### Tuning the maximum zone-centre phonon frequency without LO shift of Cd2TeS (P3m1) through the biaxial strain in the (0001) plane

For Cd2TeS (P3m1), the maximum zone-centre phonon frequency without LO shift is to be brought to 343.21 cm⁻¹, within 0.80 cm⁻¹, by varying the biaxial strain in the (0001) plane. Calculations with Stillinger-Weber in LAMMPS supply the values. Runs can be performed at 0, +1, +2 and +3 % and at no other settings.

The first run, at 0 %, gives 347.47 cm⁻¹. A value too high at the extreme setting leaves settings on one side only. Of these, +2 % comes next. Its result is 337.65 cm⁻¹. The last two runs, joined by a straight line, meet the target near +0.9 %. Of the available settings, +1 % is closest. It gives 342.66 cm⁻¹. The target was 343.21 cm⁻¹. This result is within the tolerance, so no further run is needed.

All runs are collected in the following table, in chronological order.

| strain (%) | max. phonon at Γ, no LO shift (cm⁻¹) |
|---|---|
| 0 | 347.47 |
| 2 | 337.65 |
| 1 | 342.66 |